### Finding the pressure that gives NiGe (Pnma) a chosen mean nearest-neighbour distance

The question is at which pressure the mean nearest-neighbour distance of NiGe (Pnma) reaches 2.341 Å, within 0.002 Å. Calculations with PBE in SIESTA answer it. Only the settings 0, 3, 6 and 9 GPa are available for runs.

The search starts at 3 GPa. The value there is 2.351 Å. The result up to now is too high. The relevant fact is that pressure usually brings the atoms closer together. This points toward 6 GPa. At 6 GPa the value is 2.344 Å. The value moved toward the target without reaching it. The next setting is 9 GPa. It yields 2.336 Å. The results for 6 GPa and 9 GPa straddle 2.341 Å. The two settings are neighbours, so no setting lies between them. Neither result is close enough. The closest setting is 6 GPa, with a value of 2.344 Å. The target would be reached at about 7.1 GPa on a straight line.